This section describes a search for the biaxial strain in the (010) plane at which the calculated volume per atom of GaCuO2 (Cmc2_1) equals 12.039 Å³ within 0.030 Å³. All runs used rev-vdW-DF2 as implemented in VASP. Runs are available at 0, +1.5, +3 and +4.5 % and at no other settings.

The initial setting of 0 % results in 11.717 Å³.

Given that stretching a crystal usually gives it more volume, and that the value found so far is too low, the search continues at +1.5 %. The result there is 11.877 Å³.

A straight line through the last two runs reaches the target at about +3.0 %. The nearest available setting is +3 %, which gives 12.039 Å³.

This meets the target within the tolerance, and the search is therefore complete.

A full record of the runs, in the order in which they were made, is given below.

```
strain (%)  volume per atom (Å³)
0                         11.717
1.5                       11.877
3                         12.039
```